**Finding a crystal with a given mean nearest-neighbour distance among crystals of four elements**

The search covers 9 crystals of four elements. Sought: a mean nearest-neighbour distance of 2.71 Å within 0.03 Å, calculated with rev-vdW-DF2 in VASP 6.6.1, one candidate per run.

Candidates with their known mean atomic mass:

| candidate | structure | mean atomic mass (u) |
|---|---|---|
| GaBiTeSe2 | Cm | 112.8 |
| YGe2SbSe5 | P3m1 | 83.4 |
| TaPb2BiO6 | Pmm2 | 90.0 |
| NbW2MoS8 | P3m1 | 67.8 |
| NiGeP2Se6 | C2 | 66.7 |
| PtSi2SnC2 | P3m1 | 65.7 |
| Ga2CdSnO6 | P-3m1 | 46.7 |
| VMoTe2Se2 | P3m1 | 93.3 |
| Sc3GeSbSe7 | P3m1 | 73.5 |

For crystals of four elements, mean atomic mass and mean nearest-neighbour distance have mostly risen together in earlier results: a higher mean atomic mass, a larger mean nearest-neighbour distance. Candidates are picked accordingly.

For YGe2SbSe5, calculated first, the result is 2.79 Å. The result is too high. The next candidate is Sc3GeSbSe7, with a lower mean atomic mass of 73.5 u. It gives 2.71 Å. This crystal is the one sought. Search complete.